## Finding the share of Zn replaced by Cd that gives MgZn2O3 (Cm) a set formation energy

The task is to set the share of Zn replaced by Cd so that the formation energy of MgZn2O3 (Cm) is -1.8275 eV/atom, give or take 0.0200 eV/atom. We use SevenNet-0 calculations in SevenNet 0.13.0. The runs are limited to 0, 25, 50, 75 and 100 %.

We begin with a run at 75 %. It gives -1.6328 eV/atom.

The result is too high. One run is not enough to show the direction. So we also run at 50 %, which gives -1.7108 eV/atom.

The last step helped, but it was too small. The next run is at 0 %, further on. It gives -1.8730 eV/atom.

From the last two runs, a straight line puts the target near 14 %. We use 25 %, which is nearest. This gives -1.7799 eV/atom.

The settings 0 % and 25 % are neighbours. The target of -1.8275 eV/atom lies between their results. Neither result is within the tolerance. The closest one is 0 %, with -1.8730 eV/atom. A straight line between the two results reaches the target at about 12 %.